The question was at which strain along [110] under uniaxial stress the volume per atom of BaS (rock salt) would come to 32.25 Å³, with a tolerance of 0.02 Å³. Calculations with PBEsol in GPAW were used to answer it. Runs could be carried out only at -1, 0, +1 and +2 %.

We started at 0 %, which gave 31.99 Å³.

Because stretching a crystal usually gives it more volume, a value that was too low pointed towards +1 %. The run at +1 % gave 32.12 Å³.

Drawing a straight line through the last two results gave about +2.0 % for the target. The run at +2 %, the nearest possible setting, gave 32.25 Å³.

The value fell within the tolerance around the target of 32.25 Å³, which ended the search.